We look for the share of Rb replaced by Na at which RbLiO (Pnma) has a lattice parameter a of 6.0965 Å (to within 0.0400 Å), using PBEsol in ABINIT. Runs can be performed at 0, 25, 50 and 100 %, but not at any intermediate setting.

At 100 %, the first result is 5.7171 Å. Our first choice was an extreme setting, and its result was too low. All remaining candidates therefore lie on one side, and 25 % comes next, with a result of 6.2014 Å. Drawing a straight line through the latest two points puts the target near 41 %. At 50 %, the closest setting, the result is 6.0967 Å. The result falls within the tolerance, and no further runs are needed.